## Finding the share of C replaced by Ge at which SnC (zinc blende) reaches a target mean nearest-neighbour distance

We look for the share of C replaced by Ge that brings the mean nearest-neighbour distance of SnC (zinc blende) to 2.393 Å (tolerance 0.020 Å), using PET-OMAD-S in UPET 0.3.1. Runs are possible only at 0, 25, 50, 75 and 100 %.

At 0 %, the first result is 2.180 Å. The first run sits at an end of the available range, and its value is too low. This leaves settings on one side only. The next run uses 25 % and gives 2.275 Å. By a straight line through the two latest runs, the target falls at about 56 %. The closest setting, 50 %, yields 2.345 Å. A straight line through the last two results puts the target at roughly 67 %. At 75 %, the nearest setting available, the value is 2.404 Å. That is within the tolerance. The search ends after four runs.

This table collects the runs described above and keeps their original order.

| share replaced (%) | mean nearest-neighbour distance (Å) |
|---|---|
| 0 | 2.180 |
| 25 | 2.275 |
| 50 | 2.345 |
| 75 | 2.404 |